Which of 10 crystals that contain gallium has an effective hole mass of 0.180 mₑ, within 0.010 mₑ? Calculations with PBEsol in GPAW 26.7.0, one candidate at a time, can find out.

For every candidate, the band gap is known from previous calculations:

| candidate | band gap (eV) |
|---|---|
| GaCuSeS (I2_12_12_1) | 0.4 |
| GaBP2 (P-4m2) | 0.4 |
| Li2AlGaTe4 (Pc) | 1.8 |
| Sr2CaGa3Sn3H3 (R3) | 0.4 |
| LiGaSe2 (P-3m1) | 0.6 |
| Al2GaBAs4 (P-42m) | 0.5 |
| YScGaN3 (P3m1) | 0.7 |
| Mg2GaAgSe4 (Pmn2_1) | 1.4 |
| Al2GaIn4As7 (C2) | 0.3 |
| AlGaIn2Se4 (Pm) | 0.7 |

Guided by earlier results for crystals that contain gallium, the search relies on the finding that those with a larger band gap mostly show a larger effective hole mass.

1. To begin, Al2GaIn4As7 is calculated. Its effective hole mass is 0.070 mₑ.
2. Below the target, then. Next in line is LiGaSe2, chosen for its larger band gap of 0.6 eV, and it gives 0.397 mₑ.
3. Above the target, then. Next in line is GaCuSeS, chosen for its smaller band gap of 0.4 eV, and it gives 0.179 mₑ.

That matches the target of 0.180 mₑ, so this crystal is the one sought.